A series of MEAM calculations in LAMMPS 22 Jul 2025 was undertaken to establish the pressure at which the lattice parameter c of CuPt (P4/mmm) lies within 0.008 Å of 3.553 Å. It should be noted that results can be obtained only at 0, 3, 6, 9 and 12 GPa.

The initial run was made at 0 GPa and produced 3.636 Å.

Because pressure usually shortens the lattice parameters, a value that is too high indicates which side of the range to pursue. The run at 6 GPa was chosen on that basis and yields 3.553 Å.

This value agrees with the target of 3.553 Å within the tolerance, and the search ends here.